# Screening crystals that contain selenium by volume per atom

The search covers 10 crystals that contain selenium. The goal is a volume per atom of 23.8 Å³, within 0.3 Å³. Each candidate is calculated in turn with PBE in VASP 6.6.1. The mean atomic mass of each candidate is already known:

```
candidate           mean atomic mass (u)
Sn2Te3Se (R-3m)                   116.53
NaSe3 (Cu3Au type)                 64.98
Si2Bi2Se (Cmc2_1)                 110.62
MgCd3Se4 (P-43m)                   84.68
CdHg2Se3 (I-4m2)                  125.08
Si2Bi2Se (P6mm)                   110.62
Nb2PtSe5 (C2/c)                    96.97
Ga2SnSe (P6/mmm)                   84.28
AsSe2 (fluorite)                   77.62
Zn2CdSeS2 (Cmc2_1)                 64.38
```

Earlier results on crystals that contain selenium give a trend. Where the mean atomic mass is higher, the volume per atom is mostly larger. The choice of candidate follows it.

The first calculation, for MgCd3Se4, gives 29.1 Å³. The value is too high. So the next pick is Zn2CdSeS2, whose mean atomic mass is lower, at 64.38 u. It gives 23.1 Å³. A straight line through the last two results reaches the target at a mean atomic mass near 66.75 u. The closest candidate still left is NaSe3 (64.98 u), which gives 21.4 Å³. This is a step away from the target, contrary to the rule of thumb. The mean atomic mass of NaSe3 did not predict it well. The search continues. Because the last result is too low, the search moves to a crystal with a higher mean atomic mass, namely AsSe2 (77.62 u). The result is 23.8 Å³. This is the crystal that was sought. The search ends.